To identify which of 12 crystals that contain niobium has a formation energy of −0.528 eV/atom, within 0.100 eV/atom, candidates are calculated singly with PBEsol in Quantum ESPRESSO 7.5. Previously calculated values of mean nearest-neighbour distance are as follows.

| candidate | structure | mean nearest-neighbour distance (Å) |
|---|---|---|
| NbMoSi | P3m1 | 2.53 |
| NbCuO3 | R-3 | 1.95 |
| BaNbS3 | P6_3/mmc | 2.66 |
| Ti2TaNbSi8 | Amm2 | 2.50 |
| NbN | rock salt | 2.19 |
| SrNbAl2O6 | R32 | 1.95 |
| Nb2CN | Fd-3m | 2.19 |
| Sr3TiNb2O9 | P-3m1 | 2.14 |
| TiNbN2 | Imma | 2.13 |
| Ca2ScNbO6 | Pmm2 | 2.00 |
| HfTaNbC3 | I4mm | 2.23 |
| NbRu | R-3m | 2.75 |

In earlier results for crystals that contain niobium, the formation energy is mostly higher when the mean nearest-neighbour distance is larger. This relation is used to select the next candidate.

First, Nb2CN is calculated. Its formation energy is −0.955 eV/atom. Since the value falls short of the target, a crystal with a larger mean nearest-neighbour distance is chosen next. This is Ti2TaNbSi8, at 2.50 Å, which gives −0.555 eV/atom. The search ends here, since this crystal meets the target within the tolerance.